Calculations with PBE, carried out in GPAW, were used to determine the strain along [1-100] under uniaxial stress at which the density of AlGa2AsP2 (P3m1) equals 3.77 g/cm³ within 0.01 g/cm³. Calculations are available only at the following settings: -2, -1, 0, +1 and +2 %.

At 0 %, the initial calculation yields 3.81 g/cm³. As stretching a crystal usually lowers its density, and the value obtained so far was too high, the search continued with +1 %. The result was 3.79 g/cm³. On a straight line through the last two results, the target lies at approximately +2.0 %. At +2 %, the closest available setting, the value is 3.77 g/cm³. The search therefore ends, having required three runs in total.

All of the runs described in this section appear in the table below, ordered as they were performed.

| strain (%) | density (g/cm³) |
|---|---|
| 0 | 3.81 |
| 1 | 3.79 |
| 2 | 3.77 |